# Finding the strain along [0001] under uniaxial stress that gives Hg2TeSe (R3m) a chosen volume per atom

Using PBE+D3 in SIESTA, we look for the strain along [0001] under uniaxial stress at which Hg2TeSe (R3m) has a volume per atom of 32.363 Å³, give or take 0.020 Å³. Only the settings -2, -1, 0, +1 and +2 % can be used for runs.

At 0 %, the first calculation gives 32.465 Å³.

The next run uses −1 %. It was chosen because the value so far is too high and because stretching a crystal usually gives it more volume. The result is 32.349 Å³.

That is close enough to 32.363 Å³ to fall within the tolerance, and the search stops after two runs.